# The biaxial strain in the (110) plane that gives IrO2 (rutile) a chosen mean nearest-neighbour distance

Calculations with PET-MAD-S 1.6, run in UPET, were used to find the biaxial strain in the (110) plane that brings the mean nearest-neighbour distance of IrO2 (rutile) to 1.9356 Å, allowing a deviation of 0.0020 Å. Calculations for this entry are available only at -2, -1, 0, +1 and +2 %.

The opening run is made at 0 % and comes out at 1.9569 Å.

Given that stretching a crystal usually moves its atoms apart, a result that is too high calls for a move toward -2 %. The run there gives 1.9359 Å. This result lies within the tolerance, and the search ends.